Which of these 11 crystals that contain cadmium has a mean nearest-neighbour distance of 2.058 Å, to within 0.020 Å? To find out, we calculate the mean nearest-neighbour distance for one candidate at a time, using r2SCAN+rVV10 in the unnamed code. Before we start, it helps to look at the known mean atomic mass of each candidate, listed below.

```
candidate	structure	mean atomic mass (u)
Ga8Cd3	Immm	81.36
Cd4Bi2O	I4/mmm	126.23
Mg2CdHg3O6	R3	71.57
La2MnCdO6	R-3	54.12
CsLiCdF4	P4/mmm	46.89
Hf2Cd	I4/mmm	156.46
SrCd3O4	Pm-3m	61.11
Mg4Zn2CdO7	C2/m	32.31
BeCdTeSe	P3m1	82.00
CdO	rock salt	64.20
Sr3Nb2CdO9	P-3m1	47.00
```

Earlier results for crystals that contain cadmium show that those with a higher mean atomic mass mostly have a larger mean nearest-neighbour distance as well. We can use this to guide our choice among the candidates. First we take BeCdTeSe, for which the mean nearest-neighbour distance is 2.385 Å. Since the value exceeds the target, the next candidate should have a lower mean atomic mass. The calculation for CsLiCdF4, whose mean atomic mass is 46.89 u, gives 2.329 Å. The result is above the target. Moving to a lower mean atomic mass leads to Mg4Zn2CdO7, whose mean atomic mass is 32.31 u. The calculation gives 2.066 Å. We can stop here: this crystal meets the target of 2.058 Å.